**A screen of crystals of three elements by effective electron mass**

Among 11 crystals of three elements, one was sought with an effective electron mass of 0.51 mₑ, within 0.01 mₑ. The r2SCAN+D4 calculations, run in the unnamed code, took one candidate at a time.

Below are the candidates together with their band gap, as found in earlier calculations.

\begin{tabular}{lr}
\hline
candidate & band gap (eV) \\
\hline
Al4AsP3 (Amm2) & 1.66 \\
Sr2NF (Fd-3m) & 1.77 \\
GaInSe2 (P6\_3mc) & 0.96 \\
AlGaO3 (R32) & 5.05 \\
Rb4Br3Cl (Im-3m) & 5.04 \\
AlGa3O6 (R3) & 4.29 \\
MgZnF4 (I4\_1md) & 5.54 \\
MgHg3S4 (P3m1) & 0.45 \\
LuGaO3 (R-3) & 4.54 \\
CaMg2Sb2 (P-3m1) & 1.18 \\
Ga3InSe4 (P2\_1/m) & 1.23 \\
\hline
\end{tabular}

This rule held for crystals of three elements in earlier results: those with a larger band gap mostly had a larger effective electron mass. It shaped the order of the search.

Al4AsP3 was calculated first. Its effective electron mass came to 0.31 mₑ. The result fell short, so a crystal with a larger band gap came next. LuGaO3, at 4.54 eV, gave 0.34 mₑ. That was too low, so the next candidate had a larger band gap: MgZnF4, with 5.54 eV. It gave 0.51 mₑ. That was close enough to 0.51 mₑ, so this crystal was the one the search had been looking for. It took three runs.